This page records a search among 12 crystals that contain manganese for a volume per atom of 16.80 Å³, with a tolerance of 0.30 Å³. Each candidate is calculated in turn with PBE in VASP. The following table lists the candidates together with their mean atomic mass, known beforehand.

```
candidate             mean atomic mass (u)
MnFeNi5Pt (Immm)                        75
Ca7Mn4Ga13 (Pm)                         59
SmMn3FeSi (P6/mmm)                      67
YMn6Ge2Sn4 (P6/mmm)                     80
Nd3Mn9Si2Sb3 (P-62m)                    79
Er2Mn2Cr2Ge5 (C2/c)                     83
ZrMnNi (Amm2)                           68
MnCu2SnO4 (I-42m)                       46
MnCo4SiB2 (I4/mcm)                      43
MnAlCoCu (P4mm)                         51
YMnNi2Pb2 (Amm2)                       113
LaMn2Os2B4 (P4_2)                       75
```

Previous results for crystals that contain manganese point to a trend: a higher mean atomic mass mostly comes with a larger volume per atom. The search follows this trend.

We start with SmMn3FeSi, which gives 15.08 Å³.

Since the value is too low, a crystal with a higher mean atomic mass comes next. That is MnFeNi5Pt, at 75 u, and it yields 11.97 Å³.

With MnFeNi5Pt, the result moves further from the target rather than closer, so the mean atomic mass alone cannot guide the search. We keep going. Since the value is too low, a crystal with a higher mean atomic mass comes next. That is YMnNi2Pb2, at 113 u, and it yields 19.51 Å³.

Since the value is too high, a crystal with a lower mean atomic mass comes next. That is Er2Mn2Cr2Ge5, at 83 u, and it yields 16.65 Å³.

The result meets the target of 16.80 Å³, so this is the crystal we wanted.